For Ta5Cr3Al2C6 (P3m1), the biaxial strain in the (0001) plane is sought that yields a density of 10.45 g/cm³, with a tolerance of 0.03 g/cm³. Answers are obtained from PBE calculations carried out with VASP. The set of settings at which runs were possible comprises -1.5, 0, +1.5 and +3 % and no others.

At +3 %, the first result is 9.92 g/cm³. The value obtained so far is too low. Since stretching a crystal usually lowers its density, the next run used 0 %, which gave 10.28 g/cm³.

A straight line through the last two runs reaches the target at approximately -1.4 %. The nearest available setting, -1.5 %, gives 10.46 g/cm³. The value thus meets the target of 10.45 g/cm³ within the stated tolerance, and the search ends here after three runs.